**Target formation energy among crystals that contain tantalum**

Target: formation energy of -2.5838 eV/atom (tolerance 0.1000 eV/atom). Candidates: 16 crystals that contain tantalum. Method: PBEsol, VASP, one candidate per run. Table: mean nearest-neighbour distance per candidate, from earlier calculations.

```
candidate           mean nearest-neighbour distance (Å)
TaWSiC (R3m)                                      2.263
TaTe4 (P4/mcc)                                    2.866
ScTaO4 (Cmmm)                                     1.997
KLaTaFeO6 (F-43m)                                 2.136
HfTaNb2N4 (P3m1)                                  2.193
CaTa2PbO6 (I-42m)                                 2.131
K4Ta3NbS12 (R3m)                                  2.503
Ti7TaSi8 (Pmmm)                                   2.601
Ca2TiTaO6 (Fm-3m)                                 2.114
TaNbMo2Si4 (Pmmm)                                 2.542
TaNbAl4Ni2 (Cm)                                   2.646
Ti2Ta2Si3Ge (Pmm2)                                2.575
TaNbW2C2N2 (Pm)                                   2.198
Zr3Ta3Sn2 (Pmm2)                                  2.743
Ta3Mo5 (Pmmm)                                     2.735
RbKTa2O6 (C2/m)                                   2.074
```

For crystals that contain tantalum, earlier results indicate that the formation energy is mostly higher where the mean nearest-neighbour distance is larger. Candidates are selected accordingly. First calculated: TaNbAl4Ni2, with a formation energy of -0.2440 eV/atom. Above target. A candidate with a smaller mean nearest-neighbour distance is taken: RbKTa2O6, mean nearest-neighbour distance = 2.074 Å, giving -2.7048 eV/atom. A straight line through the last two results puts the target at a mean nearest-neighbour distance of about 2.102 Å. Of the candidates left, Ca2TiTaO6 comes nearest, at 2.114 Å, and it gives -3.0924 eV/atom. For Ca2TiTaO6, the deviation from the target increased despite the trend in mean nearest-neighbour distance. The rule of thumb does not hold in every case. Since the value is below the target, TaWSiC is chosen for its larger mean nearest-neighbour distance (2.263 Å). Result: -0.1821 eV/atom. Linear estimate from the last two results: mean nearest-neighbour distance ≈ 2.140 Å. Nearest remaining candidate: KLaTaFeO6 (2.136 Å), result -2.5242 eV/atom. Search complete: this crystal meets -2.5838 eV/atom.